# Screening crystals of space group Pm that contain nitrogen for a target minimum direct gap

The aim is to find which of 9 crystals of space group Pm that contain nitrogen has a minimum direct gap of 0.91 eV, within 0.10 eV. The minimum direct gap is calculated with LDA in SIESTA 5.4.2, one candidate at a time.

The following table lists the candidates together with their known mean atomic mass.

| candidate | mean atomic mass (u) |
|---|---|
| Si3Sn3N8 | 39.46 |
| AlGaIn2N4 | 47.80 |
| Si3Ge3N8 | 29.59 |
| HfSi2N4 | 41.53 |
| Si5GeN8 | 23.22 |
| ZnAl2SnN4 | 36.76 |
| AlGa2BN4 | 29.16 |
| Al3Ga2InN6 | 34.94 |
| ZrSi2GeSn2N8 | 40.68 |

Among crystals of space group Pm that contain nitrogen, a higher mean atomic mass has mostly gone together with a smaller minimum direct gap in earlier results, and the search uses this as a guide.

The search starts with Si5GeN8. Its calculated minimum direct gap is 4.15 eV. To bring the value down toward the target, we move to a higher mean atomic mass with AlGaIn2N4, whose mean atomic mass is 47.80 u. Its result is 0.85 eV. This crystal meets the requirement, and the search is complete after two runs.